# Search over biaxial strain in the (0001) plane for a chosen in-plane stress of SiC (P6_3mc)

Which biaxial strain in the (0001) plane brings the in-plane stress of SiC (P6_3mc) to 10.814 GPa, give or take 1.000 GPa? The answer comes from PBEsol calculations in VASP. No values are stored for settings other than -2, -1, +1 and +2 %.

Starting at −2 % gives a value of −12.942 GPa.

So far the result is too low, and more stretching needs more tensile stress. This points to +1 % as the next setting. It gives 5.719 GPa.

By a linear estimate from the last two runs, the target lies at about +1.8 %. Running at +2 %, the nearest available setting, gives 10.964 GPa.

Since this lies within the tolerance of the target, no further runs are needed.

Below is a record of each run described so far, listed in the order in which it was carried out.

```
strain (%)  in-plane stress (GPa)
−2                        −12.942
1                           5.719
2                          10.964
```